Reaching a set volume per atom in WSeS (Pm) by changing the share of S replaced by Te

Target: a volume per atom of 23.4 Å³ for WSeS (Pm), with a tolerance of 0.2 Å³. We vary the share of S replaced by Te and calculate each case with r2SCAN+rVV10 in VASP. The settings we can actually compute are 0, 25, 50, 75 and 100 %, and no others.

The first run, at 50 %, gives 21.3 Å³. This is below the target, and one run is not enough to know which way to move. At 100 % the result is 23.3 Å³. So 100 % does it, giving 23.3 Å³. In total we needed two runs.